From 12 films with (11-20) faces, a crystal is to be identified whose electron affinity is 4.072 eV, within 0.100 eV. The electron affinity is obtained one candidate at a time from SCAN calculations in VASP 6.6.1. The geometries used here come from a relaxation carried out beforehand with PBE. For each candidate, the band gap has already been calculated. The values are as follows.

```
candidate            crystal structure                    film  band gap (eV)
LaLuO3(11-20)                        –  8 Å, La at the surface           3.31
MgCdSeS(11-20)                    P3m1                   8.4 Å           2.53
Cs6IClO2(11-20)                  P-6m2                  16.2 Å           1.61
Cd5Te4S(11-20)                     R3m                   4.6 Å           2.21
MgZnSeS(11-20)                    P3m1                   6.1 Å           3.13
AlInBiSb(11-20)                    R3m                   4.6 Å           1.10
Mg2PBr(11-20)                      R3m                  16.9 Å           1.23
LaLu2YO6(11-20)                      –   8 Å, Y at the surface           3.13
AlInAs2(11-20)                     R3m                   8.4 Å           1.48
AlGa2As3(11-20)                   P3m1                  10.2 Å           1.04
SiC2(11-20)                       P3m1                   8.8 Å           0.16
Ga2In3Sb2As3(11-20)                R3m                   8.8 Å           0.89
```

Among films with (11-20) faces, the electron affinity has in earlier results mostly fallen as the band gap rises, and the search is guided accordingly.

Starting with MgCdSeS(11-20), the calculated electron affinity is 3.818 eV.

To raise the result, the search moves to a smaller band gap: Cs6IClO2(11-20), with 1.61 eV, gives 0.683 eV.

For Cs6IClO2(11-20), the result moved in the wrong direction, which shows that the band gap is not the sole guide. The search is continued. As the value falls short of the target, the next candidate should have a smaller band gap. This is Ga2In3Sb2As3(11-20), at 0.89 eV, which gives 4.052 eV.

The result matches the target of 4.072 eV within the tolerance, so this crystal is the one looked for, found after three runs.